For SiC (zinc blende), the share of Si replaced by Ge is adjusted until the Debye temperature comes to 1095 K, within 20 K. The Debye temperature is calculated with PET-OMAD-S in UPET. Runs are available only at 0, 25, 50, 75 and 100 %.

At 50 %, the first run gives 855 K. The value falls short of the target. With only one run the direction is unclear. At 75 %, the second run gives 773 K. The result moved away from the target. A run on the other side, at 25 %, gives 959 K. The value moved toward the target but fell short. So the next run goes further, to 0 %. It gives 1103 K. This value lies close enough to the target of 1095 K. The search is complete. The runs, interpolated, reach exactly 1095 K at about 1.4 %.